One at a time, 12 crystals that contain arsenic are calculated with PET-OMat-S in UPET 0.3.1 until one gives a shear modulus of 41.1 GPa within 0.7 GPa.

Earlier calculations give the volume per atom of each candidate, as listed below.

| candidate | structure | volume per atom (Å³) |
|---|---|---|
| Mg2Si2AsP3 | C2 | 21.9 |
| CrMoAs4 | P2/m | 18.3 |
| TiAl2GaAs4 | P-4m2 | 24.0 |
| Al3GaIn2Sb5As | Cm | 31.0 |
| In4SbAsP2 | P-4m2 | 29.6 |
| Cd2BiAsSe6 | P31m | 27.1 |
| Al3Ga2As4P | R3m | 23.1 |
| GaInAsP | R3m | 25.1 |
| Al2GaIn3As3P3 | P31m | 25.0 |
| Al3Ga4InSbAs7 | Pm | 25.2 |
| GaAlAs2 | R3m | 23.7 |
| GaIn5As3P3 | P3m1 | 27.1 |

Earlier results for crystals that contain arsenic indicate that those with a larger volume per atom mostly have a lower shear modulus, which is used to guide the search. The calculation for GaIn5As3P3 comes first and returns 29.1 GPa. Next is GaAlAs2, whose volume per atom of 23.7 Å³ is smaller. Its result is 39.6 GPa. A straight line through the last two results puts the target at a volume per atom of about 23.2 Å³. Closest among those left is Al3Ga2As4P (23.1 Å³), which gives 40.8 GPa. With this, the crystal sought is found after three runs.